We now use the unnamed code and r2SCAN to find out at what strain along [001] under uniaxial stress the transverse strain of Si4GeC3 (Amm2) comes to 0.25 %, allowing a tolerance of 0.05 %. Only the following settings are available for the runs: -2, -1, +1 and +2 %.

Our first calculation is at -2 %. The result is 0.55 %. So far the value is too high. Since a crystal that is stretched in one direction usually shrinks across it, the next setting to try is +1 %, which gives -0.23 %. A straight line through the last two runs reaches the target at about -0.8 %. The nearest setting available is -1 %, which gives 0.27 %. That falls within the tolerance, and the search is complete.